### Finding the biaxial strain in its plane that gives SnPbSeS (single layer) the wanted band gap

The aim of this search is the biaxial strain in its plane that brings the band gap of SnPbSeS (single layer) to 1.197 eV within 0.008 eV. All runs use LDA in GPAW 26.7.0. Runs are possible only at -1.5, -0.75, 0, +0.75 and +1.5 %, so the answer has to come from these settings.

At 0 % I get 1.143 eV. The value is too low so far. With only one point the direction is unknown, so next I calculated at −1.5 % and got 1.109 eV. Drawing a straight line through the last two results, I estimate the target at roughly +2.38 %. I ran the closest available setting, +1.5 %, and got 1.263 eV. Between 0 % and +1.5 % the value must pass the target, so I calculated at +0.75 % next and got 1.200 eV. This is within the tolerance, so I stopped the search after four runs. The runs, interpolated, give about +0.711 % as the setting for exactly 1.197 eV.